Task: find the biaxial strain in the (0001) plane at which the volume per atom of Ga3SbP2 (P3m1) reaches 22.465 Å³, within 0.070 Å³. Each trial is a PET-OMAD-S calculation in UPET. Keep in mind that calculations are possible at -3, -2, -1 and 0 % only.

At 0 %, the first run gives 22.674 Å³. So far the result is too high, and it is known that stretching a crystal usually gives it more volume. The search therefore continues with -2 % and obtains 22.005 Å³. From a linear estimate based on the last two runs, the target lies near -0.6 %. The closest setting we can use is -1 %, giving 22.329 Å³. The search ends without a match. The settings -1 % and 0 % are next to each other among those available, and 22.465 Å³ falls between their results, but neither result is within the tolerance. The nearest is -1 % at 22.329 Å³, and a linear interpolation puts the target at roughly -0.6 %.